Share of S replaced by Se required for a specified mean nearest-neighbour distance in ZrS2 (P2_1/c)

At which share of S replaced by Se does the mean nearest-neighbour distance of ZrS2 (P2_1/c) come to 2.663 Å, within 0.007 Å? Calculations with GFN1-xTB in tblite 0.8.0 answer this. Only the settings 0, 62.5, 75 and 100 % can be run.

At 62.5 %, the first result is 2.617 Å. The result is below the target. A second run at 75 % is needed to see which way to go, and it gives 2.639 Å. The last two runs, joined by a straight line, give an estimate of about 89 %. The next run is at 100 %, the nearest setting available, and gives 2.662 Å. The target of 2.663 Å is met within tolerance, and the search stops here.